# Biaxial strain in the (001) plane that gives Ta2O5 (Pmm2) the wanted band gap

This run series determines the biaxial strain in the (001) plane at which the band gap of Ta2O5 (Pmm2) reaches 1.86 eV, within 0.01 eV. Each run is an RPBE calculation in SIESTA. PBE was used for an earlier relaxation of the crystal structures. The available settings are limited to -1, 0, +1 and +2 %.

At 0 %, the first run gives 1.92 eV.

The target is lower than this result. A second point is needed to find the direction. At +1 %, the value is 1.86 eV.

The result 1.86 eV at +1 % meets the target. In total, two runs were made.